Which of 12 crystals that contain molybdenum has a minimum direct gap of 1.24 eV, within 0.03 eV? We calculate the minimum direct gap for one candidate at a time, with MS2 in VASP. Before these calculations we relax all structures with rev-vdW-DF2. The mean atomic mass of every candidate is already known. The table lists it.

```
candidate	structure	mean atomic mass (u)
MoTeSe	P6_3mc	100.84
WMoSe4	P-6m2	99.28
MoSe2	P6_3/mmc	84.63
Mo4Te3Se5	Pm	96.79
WMoS4	P-6m2	68.01
WMoTe3Se	P3m1	123.59
MoTe2	P6_3/mmc	117.05
MoS2	P6_3/mmc	53.36
WMoTe4	P-6m2	131.70
W2Mo2Te5Se3	P3m1	119.54
WMoSeS3	P3m1	75.82
WMoTe3S	Pmc2_1	115.77
```

For crystals that contain molybdenum, earlier results link the two properties: when the mean atomic mass is higher, the minimum direct gap is mostly smaller. We choose candidates with this in mind. First we calculate WMoSe4. We get 1.29 eV. Above the target. Next comes MoTeSe, with a higher mean atomic mass of 100.84 u. It gives 1.26 eV. This is the crystal we are looking for, so the search ends.